# Searching crystals of space group R3m for a given mean nearest-neighbour distance

Which of 12 crystals of space group R3m has a mean nearest-neighbour distance of 2.66 Å, within 0.03 Å? The mean nearest-neighbour distance was calculated for one candidate at a time with SG4 in VASP 6.6.1.

Each candidate is listed below together with its known mean atomic mass.

| candidate | mean atomic mass (u) |
|---|---|
| GaIn3Sb2P2 | 90.0 |
| Ga3AlN4 | 36.5 |
| Ga2SbAs | 84.0 |
| Ga3AlAs4 | 67.0 |
| GaHgSbTe | 129.9 |
| Al2SbAs | 62.7 |
| Ga2In5N7 | 58.0 |
| InCdBiTe | 141.0 |
| AlGaAsP | 50.7 |
| MgCd4Te5 | 111.2 |
| V2GeC | 46.6 |
| InCdAsTe | 107.4 |

Among crystals of space group R3m, a higher mean atomic mass has in earlier results mostly gone together with a larger mean nearest-neighbour distance, and the search makes use of this.

1. Starting with MgCd4Te5, the result is 2.80 Å.
2. As the result exceeds the target, the search moves to a lower mean atomic mass. The next candidate, Ga2SbAs (84.0 u), yields 2.50 Å.
3. Linear estimate from the last two points: target at a mean atomic mass of about 98.5 u. Closest remaining candidate: GaIn3Sb2P2, at 90.0 u. Result: 2.57 Å.
4. The value lies below the target. InCdAsTe, whose mean atomic mass is higher at 107.4 u, is therefore calculated next and gives 2.67 Å.

This crystal meets the target within the tolerance and is the one sought.